The question is at which strain along the line at right angles to a shortest lattice vector under uniaxial stress the minimum optical phonon frequency of C (single layer) reaches 798.2 cm⁻¹, within 0.7 cm⁻¹. Calculations with SCC-DFTB+LJ in DFTB+ answer it. Runs are possible only at the following settings: 0, +1.2, +2.4 and +4.8 %.

A first run at 0 % gives 785.3 cm⁻¹. Step one took the extreme setting. The value came out too low. This leaves settings on a single side. +1.2 % is chosen next. The result is 789.8 cm⁻¹. Drawing a straight line through the last two runs puts the target at about +3.4 %. The run is made at +2.4 %, as close as possible. It gives 793.5 cm⁻¹. A straight line through the last two runs reaches the target at about +3.9 %. The nearest available setting is +4.8 %. It gives 798.3 cm⁻¹. This value is within the tolerance around the target of 798.2 cm⁻¹. The search is complete after four runs.